At what pressure does the minimum direct gap of KAgBr2 (P-3m1) equal 2.23 eV to within 0.01 eV? This is determined by PBE+D3(BJ) calculations in GPAW 26.7.0. Before the calculations reported here, each structure was relaxed using r2SCAN. Only the settings 0, 1, 2 and 3 GPa can be computed.

At 0 GPa the calculation yields 2.18 eV. With 1 GPa, the next run gives 2.23 eV. This setting was chosen because the first run, made at the outermost available setting, gave a value below the target, which leaves settings on one side only. The tolerance is met, and no further runs are needed. The search took two runs.